Out of 12 crystals of four elements, which one comes to a refractive index of 2.587, within 0.060? We check the candidates one after another with PBE in the unnamed code. Previous calculations provide a starting point: the minimum direct gap of each candidate, shown here.

| candidate | minimum direct gap (eV) |
|---|---|
| RbTlSnF6 (P3m1) | 5.0 |
| K2CdSiSe4 (I-4) | 2.0 |
| ScAlGa2N4 (P-42m) | 2.7 |
| ScAlIn2N4 (P-42m) | 1.5 |
| Sc3Al2GaN6 (R3) | 2.7 |
| Al2Ga2AsP3 (Cm) | 1.4 |
| Si4GeSnN8 (Pm) | 2.7 |
| CsTlSnF6 (P3m1) | 5.0 |
| K2Na2GeSe4 (Fddd) | 1.5 |
| KTlSnF6 (P3m1) | 4.8 |
| Sr2SiN2Cl2 (C2/m) | 3.1 |
| Al2GaInP4 (P-4m2) | 1.7 |

Past results for crystals of four elements point the way, since a larger minimum direct gap in these crystals has mostly come with a lower refractive index. We start with RbTlSnF6, which comes out at 1.566. The result is below the target, so we turn to a crystal with a smaller minimum direct gap, namely ScAlGa2N4 (2.7 eV), which gives 2.456. That is too low, so the next pick has a smaller minimum direct gap: K2CdSiSe4, at 2.0 eV. It gives 2.235. Contrary to the rule of thumb, K2CdSiSe4 takes us further from the target. The minimum direct gap is clearly not the whole story, but the search continues. Since the value falls short, we look for a smaller minimum direct gap and choose ScAlIn2N4, with 1.5 eV. Its result is 2.590. This is the crystal we were looking for.